The task is to find the pressure that gives W2MoTeO12 (Pmmm) a mean nearest-neighbour distance of 1.9084 Å within 0.0007 Å. Each run is a SevenNet-0 calculation in SevenNet 0.13.0. We can run the calculations at 0, 1.5, 3 and 4.5 GPa and at no other setting.

A first calculation at 0 GPa returns 1.9181 Å.

So far the value is too high. The next setting follows from the fact that pressure usually brings the atoms closer together, which points to 1.5 GPa. Its result is 1.9132 Å.

A linear estimate from the last two points puts the target near 3.0 GPa. The closest setting that can be run is 3 GPa, and it gives 1.9084 Å.

The search ends at 3 GPa, where the value of 1.9084 Å meets the target. It needed three runs.